A density of states near the Fermi level of 0.26 states/eV per atom, to within 0.02 states/eV per atom, is wanted from among 9 crystals of space group P3m1. The density of states near the Fermi level is worked out in VASP 6.6.1 with r2SCAN+rVV10, one crystal at a time. The structures had been relaxed beforehand with rev-vdW-DF2.

The candidates, with their known mean atomic mass:

| candidate | mean atomic mass (u) |
|---|---|
| SiSbI | 92.25 |
| PtWSnS6 | 76.67 |
| ReWTe2Se2 | 130.53 |
| AlSbPN | 48.43 |
| HfWTe4 | 145.46 |
| WPbSe2S2 | 102.18 |
| CdGe2SnO5 | 50.71 |
| TiWTe2Se2 | 107.47 |
| InBSbN | 65.35 |

In earlier results for crystals of space group P3m1, the density of states near the Fermi level was mostly higher where the mean atomic mass was higher. This rule, limited to crystals of space group P3m1, informs the selection.

HfWTe4 is calculated first and gives 0.30 states/eV per atom. That is too high, so next comes a crystal with a lower mean atomic mass: ReWTe2Se2, at 130.53 u. It gives 0.59 states/eV per atom. For ReWTe2Se2, the result moved away from the target rather than towards it. Mean atomic mass is therefore not the whole story. The search continues. Since the value is too high, InBSbN is chosen for its lower mean atomic mass of 65.35 u. Its result is 0.27 states/eV per atom. That result meets the target of 0.26 states/eV per atom, and the search stops after three runs.